Question: at which pressure does the density of NaBr2F (P4/mmm) reach 4.04 g/cm³, within 0.01 g/cm³? Answered with LDA calculations in SIESTA. The available settings are 0, 0.5, 1 and 1.5 GPa, and no runs can be made at other values.

First run at 0 GPa: 3.86 g/cm³. So far the result is too low. Because pressure raises the density, the search moves to 1 GPa. The result there is 3.99 g/cm³. The last two points put the target near 1.38 GPa on a straight line. Run at 1.5 GPa, the nearest available, gives 4.04 g/cm³. This is within the tolerance, so the search ends.